Here is how I searched 10 crystals of space group Imm2 that contain platinum for a Debye temperature of 272.50 K, to within 5.00 K. Each candidate was calculated separately with EAM in LAMMPS 22 Jul 2025.

From earlier calculations, the volume per atom of each candidate is already known:

```
candidate  volume per atom (Å³)
CoNiPt                     12.0
CoNi2Pt2                   12.4
FeCoPt                     12.1
CoCu3Pt3                   12.9
TiAu3Pt5                   15.9
FeNiPt                     11.9
FeNi2Pt2                   12.4
TiAu7Pt                    17.0
ZrAu7Pt                    17.7
CoPdPt                     13.5
```

Earlier results for crystals of space group Imm2 that contain platinum show that those with a larger volume per atom mostly have a lower Debye temperature, so I used that to guide my choice.

The first crystal I calculated was TiAu7Pt, which gave 160.58 K.

That was too low. I tried CoNi2Pt2 next, with a volume per atom of 12.4 Å³, which is smaller, and found 275.65 K.

That makes this the crystal I was after, matching 272.50 K closely enough.